I looked for the biaxial strain in the (100) plane at which the density of ZrHf3O8 (P-4m2) comes to 9.39 g/cm³, within 0.01 g/cm³, using PBE in VASP. Settings other than -1.5, -1, -0.5 and 0 % cannot be run.

Starting at 0 % gives 9.24 g/cm³. The value so far is too low. Since stretching a crystal usually lowers its density, the next run was −0.5 %, which gave 9.30 g/cm³.

Since the last step helped but not enough, the next setting is −1.5 %, which gives 9.41 g/cm³. With the target between the results at −1.5 % and −0.5 %, the next setting is −1 %, giving 9.35 g/cm³. No setting reaches the target of 9.39 g/cm³ within the tolerance. The target lies between the results for −1.5 % and −1 %, which are neighbouring settings, but neither result is close enough. The closest is −1.5 %, at 9.41 g/cm³. A straight line between the two results reaches 9.39 g/cm³ at about −1.33 %.